For SiC (zinc blende), the biaxial strain in the (111) plane is to be found at which the electronic permittivity equals 7.00 to within 0.01. The question is answered by calculations with PBEsol, using Quantum ESPRESSO 7.5. No settings other than -1, 0, +1 and +2 % were considered in the calculations.

A first run is made at 0 %. It gives 7.04. The value is too high. Since one run does not show which way to go, a second run is made at +1 %. It gives 7.09.

A linear estimate through the last two results gives about -0.8 %. The closest available setting, -1 %, is used next and yields 7.00. The target 7.00 is thereby reached within the tolerance, and no further runs were made.